Tuning the density of CoNiMo2P2 (P-62m) by pressure

We seek the pressure that brings the density of CoNiMo2P2 (P-62m) to 8.566 g/cm³, within 0.010 g/cm³, using PBE calculations in VASP 6.6.1. Only the settings 0, 1.5, 3, 4.5 and 6 GPa are available for calculation.

Starting at 0 GPa: 8.376 g/cm³. Result so far: too low. Known relation: pressure raises the density. Next setting accordingly: 3 GPa. Value: 8.476 g/cm³.

The linear estimate is about 5.7 GPa, and the nearest setting available is 6 GPa. It gives 8.572 g/cm³. This is close enough to the target, and the search ends here after three runs.